At what share of V replaced by Nb does the lattice parameter a of VB (rock salt) come to 4.4547 Å, within 0.0200 Å? This is answered by calculations with LDA, carried out in the unnamed plane-wave code. The settings covered by the runs are 0, 33.3, 66.7 and 100 %. No other settings can be checked with this data.

Starting at 33.3 %, the calculation gives 4.3429 Å. This is too low. With one run it is not yet clear which way to go, so a second run is made at 100 %. It gives 4.5503 Å.

The last two runs define a straight line that meets the target at about 69 %. The nearest setting available is 66.7 %, where the calculation gives 4.4551 Å. This is within the tolerance, and the search ends after three runs.